The target is a mean nearest-neighbour distance of 2.3790 Å, with a tolerance of 0.0300 Å. We compute candidates from 14 crystals that contain copper one after the other, using HSE06 in VASP.

Each candidate comes with a known mean atomic mass, as listed here:

```
candidate   structure  mean atomic mass (u)
BaLiCuO2        P-4m2                    48
TiCu2HgS4       I-42m                    63
GaInCu2S4       I-42m                    55
CuScO2           R-3m                    35
Mg2AlCuTe4      I-42m                    81
Y2CuAgO4        P-6m2                    52
Zn2InCuS4       I-42m                    55
CdCu2SnSe4        I-4                    84
CdCuAgI4          I-4                   113
ZnInCdCuS4        I-4                    61
CdCu2SiTe4       Aem2                    97
Al2CuAuSe4        I-4                    79
Mg2AlCuS4       I-42m                    33
AlCuO2       P6_3/mmc                    31
```

The choice follows a trend seen in earlier results for crystals that contain copper. Those with a higher mean atomic mass mostly also have a larger mean nearest-neighbour distance.

The first candidate is Al2CuAuSe4, and its mean nearest-neighbour distance comes out as 2.4321 Å. To lower the result, we pick ZnInCdCuS4, whose mean atomic mass is lower at 61 u. The calculation gives 2.3860 Å. This crystal matches the target of 2.3790 Å, and the search stops after two runs.